Finding the biaxial strain in its plane that gives TiPbI3Cl3 (single layer) a target mean nearest-neighbour distance

The mean nearest-neighbour distance of TiPbI3Cl3 (single layer) depends on the biaxial strain in its plane, and PBEsol runs in GPAW 26.7.0 are used to find where it reaches 2.5775 Å, within 0.0002 Å. The workflow accepts -1.6, -0.8, 0, +0.8 and +1.6 % as settings and no others.

The first run, at 0 %, gives 2.5753 Å.
The current value is too low. Since stretching a crystal usually moves its atoms apart, the next run uses +0.8 %, which gives 2.5776 Å.
This is within the tolerance of the target, and the search ends after two runs.
Interpolation between the runs places the exact value of 2.5775 Å at about +0.765 %.